## Screening crystals of space group P6/mmm for a target mean nearest-neighbour distance

The search covered 12 crystals of space group P6/mmm, and the aim was a mean nearest-neighbour distance of 2.18 Å, within 0.03 Å. The mean nearest-neighbour distance was obtained for each candidate in turn with PET-OMAD-S in UPET. Before the search, the mean atomic mass of every candidate was available. These values are listed in the table that follows.

```
candidate  mean atomic mass (u)
LaNi2Si3                     57
BaSi2                        64
TaAl2                        78
ReSeO6                       45
LiC6                         11
CaPd5                        95
WSe3                        105
ZrHfBe10                     30
YCr6Ge6                      64
YZn4Au                       91
Ta                          181
TaSi2                        79
```

The selection was guided by earlier results for crystals of space group P6/mmm, in which the mean nearest-neighbour distance was mostly larger where the mean atomic mass was higher.

The search began with YCr6Ge6, which gave 2.54 Å.

This was too high, so a crystal with a lower mean atomic mass was taken next: ZrHfBe10, whose mean atomic mass was 30 u. It gave 2.23 Å.

A straight line through the last two results put the target at a mean atomic mass of about 25 u. Of the candidates left, LiC6 came nearest, at 11 u, and it gave 1.56 Å.

After three runs, the search was brought to a close with no crystal found. The results gathered up to that point, read according to the guiding rule, placed the mean atomic mass of the sought crystal between 11 u and 30 u. No remaining candidate had a value in that interval, and the closest result had been 2.23 Å for ZrHfBe10.